## Searching over the biaxial strain in the (110) plane for a wanted minimum direct gap in PbSe (rock salt)

We look for the biaxial strain in the (110) plane that brings the minimum direct gap of PbSe (rock salt) to 0.555 eV (tolerance 0.020 eV), calculating with r2SCAN in the unnamed plane-wave code. Calculations can be done at -2.4, -1.2, 0, +1.2 and +2.4 % and at no other setting.

A first run at +1.2 % comes out at 0.703 eV.

That is too high. One run alone does not tell which way to go, so the next is at -1.2 %. It gives 0.593 eV.

A straight line through the last two runs reaches the target at about -2.0 %. The nearest available setting is -2.4 %, which gives 0.492 eV.

The search ends without a match. The target of 0.555 eV falls between the results for -2.4 % and -1.2 %, two neighbouring settings, and neither result is close enough. -1.2 % comes nearest with 0.593 eV. Interpolating linearly puts the target at about -1.7 %.